The target is a volume per atom of 14.4 Å³, with a tolerance of 0.8 Å³, and the candidates are 10 crystals of space group Pmm2. Their volume per atom is calculated individually with SevenNet-0+D3(BJ) in SevenNet. The table below gives the known mean atomic mass of every candidate.

```
candidate    mean atomic mass (u)
CaHf2PbO6                   70.03
NaYSO                       39.99
ZrTiN2Cl2                   39.67
In2BrClO2                   62.83
Zr2HfGeO8                   46.80
AlB7P8                      21.90
Ti2BrN2F                    37.11
In2SbAs                    106.58
Zn2Cd4Te5Se                108.11
BC2N                        12.21
```

Within crystals of space group Pmm2, those with a higher mean atomic mass have in earlier results mostly shown a larger volume per atom. The next candidate is chosen with this in mind. Starting with Zr2HfGeO8, one obtains 11.0 Å³. Being below the target, the result points to a crystal with a higher mean atomic mass. For CaHf2PbO6, with 70.03 u, the calculation gives 14.0 Å³. The crystal sought has thereby been found, after two runs in total.